Our question is at what isotropic strain the volume per atom of Al (fcc) reaches 16.16 Å³, allowing a tolerance of 0.07 Å³. To answer it, we run calculations with r2SCAN in the unnamed plane-wave code. Only 0, +0.5, +1, +1.5, +2, +2.5 and +3 % are available as settings for the runs, and any answer must be chosen from among them.

To get started, we calculate at 0 % and obtain 15.92 Å³. Because the current value is too low, we need to push it the other way. Here a basic physical fact helps: a stretched lattice has more volume per atom. Following it, we choose +1.5 % and obtain 16.65 Å³. The last two runs define a straight line that crosses the target at around +0.49 %. At +0.5 %, the closest setting to that, the result is 16.16 Å³. The result lies within the tolerance, which means the search is finished. Reaching 16.16 Å³ took three runs.